This part of the data set looks for a crystal among 10 crystals of space group R3m that contain tellurium whose transverse speed of sound is 1.32 km/s, to within 0.04 km/s. Candidates are calculated one after the other with PBE in CP2K 2026.2. The following table lists the candidates together with their volume per atom, which earlier calculations had already provided.

```
candidate  volume per atom (Å³)
CdPbTeSe                   29.6
ScAuTe2                    33.3
Li3NbTeS3                  30.2
Li3NbTe3S                  33.9
ZnCdTe2                    33.0
Cd3Hg2Te5                  36.8
LiYTe2                     37.4
GaAuTe2                    32.3
Zn2TeS                     24.9
ZnSnTeSe                   29.4
```

Since earlier results for crystals of space group R3m that contain tellurium show that those with a larger volume per atom mostly have a lower transverse speed of sound, the volume per atom served as a guide in choosing the next candidate.

The first candidate is LiYTe2, which gives 0.92 km/s. To bring the value up, the search turns to Li3NbTe3S, which has a smaller volume per atom of 33.9 Å³. Its result is 1.32 km/s. With this the search ended, since this crystal meets the target of 1.32 km/s, after two runs in total.